Runs with PET-OMAD-S in UPET 0.3.1 determine at which pressure the entropy at 298 K of MoSi2 (I4/mmm) equals 19.17 J/(K·mol of atoms), within 0.05 J/(K·mol of atoms). The search is limited to the settings 0, 1.5, 3, 4.5 and 6 GPa.

We start at 0 GPa and obtain 20.19 J/(K·mol of atoms). The first run uses a setting at the end of the available range and gives a value that is too high. Only settings on one side remain, so the next run uses 1.5 GPa, which gives 19.93 J/(K·mol of atoms). A linear estimate from the last two runs puts the target near 5.9 GPa. We run at 6 GPa, the closest available setting, and obtain 19.20 J/(K·mol of atoms). That is within the tolerance, which ends the search after three runs.